## Biaxial strain in the (0001) plane as a route to a target density in SiGe7 (P3m1)

Calculations with Tersoff in LAMMPS serve to find the biaxial strain in the (0001) plane that brings the density of SiGe7 (P3m1) to 5.036 g/cm³, to within 0.008 g/cm³. Calculations are available only at -1, -0.5, 0, +0.5 and +1 %, so the answer must be chosen from these settings.

In the first run, at +1 %, the value obtained is 4.919 g/cm³. Because stretching a crystal usually lowers its density, a value that is too low calls for a move to +0.5 %. That setting gives 4.958 g/cm³. A straight line through the last two runs reaches the target near −0.50 %. The nearest available setting, −0.5 %, gives 5.038 g/cm³. With this result inside the tolerance, the search stops.